### Which biaxial strain in the (001) plane gives HfO2 (P4_2/nmc) the wanted band gap

PBEsol calculations in GPAW are used to find at which biaxial strain in the (001) plane the band gap of HfO2 (P4_2/nmc) equals 4.44 eV, within 0.01 eV. Calculations can be carried out only at the following settings: -3.6, -2.4, -1.2 and 0 %.

The search starts at -2.4 %, which gives 4.36 eV. A second run at -3.6 % is needed, as the value is too low and one point does not show the direction. It gives 4.30 eV.

Drawing a straight line through the last two results points to about -0.8 %. At -1.2 %, the nearest setting available, the result is 4.40 eV. Next, a linear estimate through the last two runs gives about -0.2 %, so the run is made at 0 %, the nearest available. It gives 4.44 eV. That result lies within the tolerance, so the search stops here after four runs.